Finding the pressure that gives ScAlO3 (R-3c) a chosen minimum direct gap

At what pressure does the minimum direct gap of ScAlO3 (R-3c) come to 4.034 eV, within 0.006 eV? I answered this with LDA calculations in SIESTA. All structures had first been relaxed with PBEsol, and these relaxed structures were then used for the calculations. Only a fixed set of settings was available for the calculations, namely 0, 5, 10, 15 and 20 GPa, so the answer has to be one of these.

A first run was made at 15 GPa, and the result is 4.064 eV.

This is too high. One result is not enough to tell which way to move, so a second run was done at 20 GPa, and it gives 4.089 eV.

A linear estimate from the last two runs puts the target at roughly 9.0 GPa, so the next run was at 10 GPa, the closest setting available. It gives 4.038 eV.

The result is within the tolerance of the target, so the search finished after three runs.